The biaxial strain in the (0001) plane is sought at which SiC2 (P-3m1) has a strain normal to the plane of -0.23 %, with a tolerance of 0.03 %. Calculations with PBEsol in GPAW decide the question. Calculations are available only at the following settings: -1, -0.5, +0.5 and +1 %.

The first run, at -0.5 %, gives 0.15 %.

Present result: too high. Relevant relation: a crystal that is stretched in a plane usually gets thinner across it. Next setting: +1 %. Result at +1 %: -0.24 %.

The tolerance is met, and no further runs are needed. The search took two runs.